We searched 10 crystals of space group I4mm that contain oxygen for a formation energy of -1.597 eV/atom within 0.090 eV/atom, running SevenNet-0 in SevenNet on one candidate at a time.

The known mean atomic mass of all candidates is given below.

```
candidate	mean atomic mass (u)
BaTa2Al2Pb3O12	68.34
SnPbSeO2	87.38
Zr3HfPb4O12	73.65
BaAl2Pb3Bi2O12	71.14
CaTiCuO4	30.78
SnPbSO2	77.99
SrLaAlO4	45.36
LaYMgO4	45.16
SnPbTeO2	97.10
Sr3ZrIrO7	54.86
```

For crystals of space group I4mm that contain oxygen, a higher mean atomic mass had mostly come with a higher formation energy in earlier results, so the search followed that trend.

For the first candidate, BaTa2Al2Pb3O12, the formation energy came out as -2.424 eV/atom.

Too low: the next choice was SnPbTeO2, whose mean atomic mass was higher at 97.10 u. The result was -0.943 eV/atom.

A linear estimate from the last two results gave a mean atomic mass of about 84.40 u. The closest remaining candidate was SnPbSeO2 (87.38 u), which gave -0.915 eV/atom.

SnPbSeO2 did not follow the rule of thumb, and its result moved away from the target. The mean atomic mass was clearly not all that mattered, and we kept going. Since the result was too high, we chose BaAl2Pb3Bi2O12, with a lower mean atomic mass of 71.14 u. It gave -1.607 eV/atom.

This was the crystal being looked for, and the search ended there.